# Search over biaxial strain in the (001) plane for a chosen minimum direct gap in Li5CuSO2 (P4/mmm)

The minimum direct gap of Li5CuSO2 (P4/mmm) is to be brought to 2.54 eV, within 0.01 eV, by adjusting the biaxial strain in the (001) plane. Each setting is calculated with RPBE using SIESTA. Calculations are available only at the following settings: -1.2, 0, +1.2 and +2.4 %.

At +2.4 %, the first run yields 2.51 eV. The search proceeds to +1.2 % and obtains 2.54 eV. This follows from the first run, made at the edge of the range, having returned too low a value, which left only one side to explore. That is close enough to 2.54 eV, and no further runs are made. In total two runs were needed.